**Which of the films that contain cadmium has the wanted ionisation energy**

The question was which of 14 films that contain cadmium had an ionisation energy of 5.81 eV, within 0.04 eV. I calculated the ionisation energy for one candidate at a time with PBE in GPAW 26.7.0. Earlier calculations had given the mean nearest-neighbour distance for every candidate, listed below.

```
candidate         crystal structure                    film  mean nearest-neighbour distance (Å)
MnCdTe2(100)                 Pmn2_1                   9.2 Å                               2.7204
Cd3SeS2(11-20)                 P3m1                   4.3 Å                               2.4980
HgCdTe2(11-20)                 P3m1                   9.4 Å                               2.8056
MgCdSeS(11-20)                  R3m                   8.4 Å                               2.4730
Cs2CdF4(001)                 I4/mmm                  14.9 Å                               2.4920
Zn3CdHg2Se6(010)                 Cm                  19.0 Å                               2.5151
Cd2TeSe(11-20)                 P3m1                  11.3 Å                               2.6866
CdSe(110)               zinc blende                   8.8 Å                               2.6224
Zn2CdSeS2(100)                 Imm2                   4.0 Å                               2.3231
CdPb2As2(100)                Cmc2_1                   6.7 Å                               2.7581
CdSnTe3(11-20)                  R3m                   6.5 Å                               2.7964
Cd2HgSeS2(11-20)               P3m1                   6.4 Å                               2.5344
CdHgTeSe(11-20)                   –  9 Å, Te at the surface                               2.6990
ZnCdSe2(11-20)                  R3m                   8.4 Å                               2.4891
```

I relied on a trend seen in earlier results for films that contain cadmium: a larger mean nearest-neighbour distance mostly came with a lower ionisation energy.

1. The first candidate was Cd2TeSe(11-20), and its ionisation energy came out as 5.46 eV.
2. Since the value was too low, I went for Cd2HgSeS2(11-20), with a smaller mean nearest-neighbour distance of 2.5344 Å. It came out at 5.72 eV.
3. The last two points, on a straight line, pointed to a mean nearest-neighbour distance of about 2.4817 Å. Among the remaining crystals, ZnCdSe2(11-20) with 2.4891 Å was closest. It gave 5.74 eV.
4. A linear estimate from the previous two results put the target at a mean nearest-neighbour distance near 2.3306 Å. Next was Zn2CdSeS2(100), whose mean nearest-neighbour distance of 2.3231 Å was the closest left, and it came out at 5.83 eV.

The result was within the tolerance, so the search among the crystals ended here after four runs.